The aim is to find the share of S replaced by Te at which Cd4SeS3 (Cm) reaches a lattice parameter c of 7.298 Å, to within 0.030 Å. We use r2SCAN calculations, run in VASP. Calculations are only available at the following settings: 0, 33.3, 66.7 and 100 %.

To begin with, we calculate at 100 % and get 7.888 Å. A first run at the outermost setting gave a value that was too high. The only way to go from there is toward the other end, so we tried 66.7 % next and got 7.669 Å.

From a straight line through the two latest points, the target should lie near 10 %. At 0 %, the nearest available setting, we get 7.290 Å. With that, the result is within the tolerance and the search is done.